For Rb2InAgCl6 (Fm-3m), we seek the biaxial strain in the (001) plane that yields a band gap of 1.48 eV to within 0.01 eV, by means of r2SCAN calculations in VASP 6.6.1. No settings other than -1.5, -1, -0.5 and 0 % were included in the calculations.

The search begins at 0 %, where the value is 1.52 eV. With the extreme setting yielding an excessive value in the first run, the remaining candidates all lie on a single side. The subsequent calculation at -1 % returns 1.43 eV.

A linear estimate from the two latest runs gives approximately -0.44 %. Running at the nearest available setting, -0.5 %, yields 1.48 eV. The result agrees with 1.48 eV to within the tolerance, so the search ends here, after three runs in total.